This section identifies which of 10 crystals that contain gallium reaches a minimum direct gap of 1.1 eV to within 0.1 eV. Each candidate is calculated in turn with r2SCAN in VASP 6.6.1.

The volume per atom of each candidate is known from earlier calculations and is listed below.

```
candidate       structure  volume per atom (Å³)
Ga8Sb2As3P3            Pm                  23.2
ScAlGa2O6           P-6m2                  10.6
VGaO4                Cmcm                  11.5
LiGaC        half-Heusler                  10.1
Al3Ga3Sb5As          P3m1                  28.1
GaBPN              Pmc2_1                  11.8
Mg2GaIn3O8           R-3m                  12.2
Zn2Al3GaO8           R-3m                   9.7
Ga2PN              Pmc2_1                  15.4
Ga3In4As6P            R3m                  25.6
```

Earlier results for crystals that contain gallium show that those with a larger volume per atom mostly have a smaller minimum direct gap. This guides the choice of candidates.

The first candidate is Ga3In4As6P, with a calculated minimum direct gap of 0.2 eV.

To raise the result, we select Ga8Sb2As3P3, with a smaller volume per atom of 23.2 Å³. Its value is 0.5 eV.

The value is too low. We therefore turn to Ga2PN, whose volume per atom is smaller at 15.4 Å³, and obtain 0.6 eV.

This is below the target, so a crystal with a smaller volume per atom is next: Mg2GaIn3O8, with 12.2 Å³. It gives 2.6 eV.

No untried candidate has a volume per atom in the interval from 12.2 Å³ to 15.4 Å³, which is where the results and the search rule locate the wanted crystal. The search therefore stops here. The nearest result was that of Ga2PN, 0.6 eV.